Searching crystals that contain magnesium for a target formation energy

The target is a formation energy of -2.1818 eV/atom, with a tolerance of 0.0800 eV/atom. There are 12 crystals that contain magnesium to choose from. Each formation energy comes from a PBEsol calculation in SIESTA. Previously calculated values of the mean nearest-neighbour distance are shown below. Each row is one candidate.

| candidate | structure | mean nearest-neighbour distance (Å) |
|---|---|---|
| MgOsO3 | R-3 | 1.990 |
| Mg2CdSe2S | Imm2 | 2.514 |
| MgZn2Se3 | P-3m1 | 2.649 |
| MgMnO2 | P3m1 | 2.004 |
| Na2MgF4 | I4/mmm | 2.024 |
| Li4Mg3Bi | Im-3m | 2.968 |
| Mg4Hg2Te4SeS | C2 | 2.668 |
| MgZnCdO3 | Imm2 | 2.023 |
| Mg2CdO3 | I4/mmm | 2.127 |
| Mg3CuAg4 | C222 | 2.745 |
| Mg2CdO3 | R3 | 2.010 |
| MgSnAs2 | I-42d | 2.627 |

Earlier results for crystals that contain magnesium show a trend. Those with a larger mean nearest-neighbour distance mostly have a higher formation energy. This trend guides the choice of candidates. For MgZn2Se3, the first candidate, the formation energy is -0.7282 eV/atom. The value is too high. The next crystal, Mg2CdO3 (I4/mmm), has a smaller mean nearest-neighbour distance of 2.127 Å. The result is -2.2145 eV/atom. This crystal meets the target. No further candidates were checked.